Target minimum direct gap of KLaHf2O6 (Fm-3m) and the corresponding pressure

Calculations with HSE06@PBE in GPAW 26.7.0 were used to find the pressure at which KLaHf2O6 (Fm-3m) attains a minimum direct gap of 4.97 eV, within 0.01 eV. The structures used had been relaxed beforehand with r2SCAN. No settings other than 0, 3, 6, 9 and 12 GPa can be used in the calculations.

Initially, a value of 4.93 eV was obtained at 0 GPa.

With the first run placed at the end of the range and its value found to be too low, the settings on one side were excluded. The calculation at 6 GPa followed and gave 5.00 eV.

By a linear estimate, the target is reached at about 3.4 GPa. The run at the nearest setting, 3 GPa, yielded 4.97 eV.

As this falls within the tolerance, no further settings were examined.